Out of 15 crystals that contain zinc, we want the one with a longitudinal speed of sound of 4.49 km/s, give or take 0.10 km/s. Each candidate gets its own PET-OMAD-S+D3(BJ) run in UPET 0.3.1. Here's the mean atomic mass of each candidate. That part is known already.

| candidate | mean atomic mass (u) |
|---|---|
| MgZnCd2Se4 (Amm2) | 78.80 |
| MgZn3Cd4Te8 (I-4m2) | 105.68 |
| Zn3Te2Se (Imm2) | 88.39 |
| ZnIn2Se4 (Ama2) | 87.27 |
| Zn3Te2S (P3m1) | 80.57 |
| Mg3Zn2Cd3S8 (Pm) | 49.84 |
| Zn2Cd2TeS3 (P3m1) | 72.42 |
| Mg5ZnAl4N8 (P1) | 22.60 |
| ZnBeS2 (Pmc2_1) | 34.63 |
| Zn7Se3S4 (R3m) | 58.77 |
| Zn2Cu4SiGeSe8 (Amm2) | 69.84 |
| Zn5Te2Se2S (R3m) | 77.21 |
| ZnCdSe2 (P3m1) | 83.93 |
| BaSrZnMoO6 (F-43m) | 48.23 |
| ZnCd3Se4 (Cm) | 89.81 |

Earlier results for crystals that contain zinc show a pattern. Those with a higher mean atomic mass mostly have a lower longitudinal speed of sound. We use that to pick the next candidate.

The first run is MgZn3Cd4Te8, and it gives 3.45 km/s. The value is too low, so we move to a lower mean atomic mass. We take Zn3Te2Se (88.39 u) and get 3.94 km/s. Put a straight line through the last two results. It puts the target at a mean atomic mass of about 68.98 u. Of those left, Zn2Cu4SiGeSe8 comes closest, at 69.84 u. It gives 4.45 km/s. That is within the tolerance of the target. So we have found it, after three runs.